# Tuning the band gap of W2Se3S (Cm) by biaxial strain in the (001) plane

The biaxial strain in the (001) plane is sought at which the band gap of W2Se3S (Cm) comes to 1.08 eV, to within 0.02 eV. Runs use r2SCAN+rVV10 with VASP 6.6.1. The entries for this crystal cover 0, +0.8, +1.6 and +2.4 % and no other settings.

Starting at 0 %, the run gives 1.15 eV. Because the first run, at the end of the range, gave too high a value, all remaining candidates lie on one side. The next is +0.8 %, with a result of 1.08 eV. The result lies within the tolerance, and the search stops here.